To see at which biaxial strain in its plane Hf2Se3S (single layer) attains a film height of 3.16 Å, within 0.01 Å, we run a sequence of calculations with PBE in the unnamed plane-wave code. The calculations are limited to a fixed set of settings, namely 0, +1.5, +3 and +6 %, and no values in between are available.

At 0 %, the starting point, the result is 3.26 Å.

With the first run at one end of the range and its value too high, there is only one direction left to search. +3 % comes next and yields 3.16 Å. This result is within the tolerance, so the search is finished.